Calculations with PBE in VASP 6.6.1 were used to find which of 16 films with (110) faces has an ionisation energy of 5.472 eV, within 0.100 eV. We calculated one candidate at a time. The following table reports, for each candidate, the band gap obtained in earlier calculations.

```
candidate       crystal structure                    film  band gap (eV)
Na3Sb(110)                  Fm-3m                   5.3 Å           0.28
PbTe(110)               rock salt                   9.3 Å           0.96
TaBiO4(110)              I4_1/amd                   8.0 Å           3.00
ZnTe(110)             zinc blende                   4.4 Å           2.32
In2AsP(110)                 I-42d                   8.6 Å           0.99
LiGaO2(110)                P4/mmm                   6.4 Å           0.42
InAgSe2(110)                I-42d                   4.4 Å           1.78
Al2O3(110)                   C2/m                   8.6 Å           3.18
CaSO4(110)                  F-43m                   9.1 Å           3.99
NbNO(110)                  I4_1md                   4.2 Å           1.07
Na2Ag4Te3(110)                  –  8 Å, Ag at the surface           0.31
CdS(110)              zinc blende                  14.6 Å           1.44
Sc4AlN5(110)               I4/mmm                   6.7 Å           0.53
CdO(110)              zinc blende                   7.3 Å           0.68
HfSnS4(110)                  Imma                   7.8 Å           0.85
GaSb(110)             zinc blende                  13.2 Å           0.39
```

The search is guided by a trend seen in earlier results for films with (110) faces. In these, a larger band gap is mostly accompanied by a higher ionisation energy.

For the first candidate, Na2Ag4Te3(110), the ionisation energy came out as 5.253 eV. With the result below the target, we turned to Sc4AlN5(110), whose band gap of 0.53 eV is larger. It yielded 3.570 eV. Sc4AlN5(110) did not follow the rule of thumb, since its result lay further from the target. The band gap is thus only a partial guide. Since the value was below the target, we chose a crystal with a larger band gap. The choice was ZnTe(110), at 2.32 eV, which gave 5.404 eV. It is therefore the crystal that was looked for. The search required three runs.